# Which of the crystals of three elements meets a target maximum zone-centre phonon frequency without LO shift

The task is to find which of 10 crystals of three elements has a maximum zone-centre phonon frequency without LO shift of 151.6 cm⁻¹, to within 20.0 cm⁻¹. Calculations with PET-OMat-S in UPET give the maximum zone-centre phonon frequency without LO shift of one candidate at a time.

Earlier calculations give the mean nearest-neighbour distance of each candidate, as the table below lists.

| candidate | mean nearest-neighbour distance (Å) |
|---|---|
| Cu6SeS5 (P3m1) | 2.24 |
| MgCoO2 (P3m1) | 2.00 |
| LuIn2Pt (P4/mmm) | 3.03 |
| HfTaC2 (P-6m2) | 2.18 |
| CoNi6Pt (P4/mmm) | 2.49 |
| ZnPb2Se3 (Immm) | 2.83 |
| NbVC (P2/m) | 2.08 |
| CaMn3Te4 (P-3m1) | 2.93 |
| W2SiN (P4/mmm) | 2.35 |
| SrCu2O3 (Cmmm) | 2.03 |

For crystals of three elements, earlier results link a larger mean nearest-neighbour distance to a lower maximum zone-centre phonon frequency without LO shift in most cases, and the search relies on this link.

We begin with CaMn3Te4 and obtain 205.8 cm⁻¹. Too high, so we pick a crystal with a larger mean nearest-neighbour distance. The choice is LuIn2Pt, at 3.03 Å, which gives 155.1 cm⁻¹. This matches the target of 151.6 cm⁻¹, and the search stops after two runs.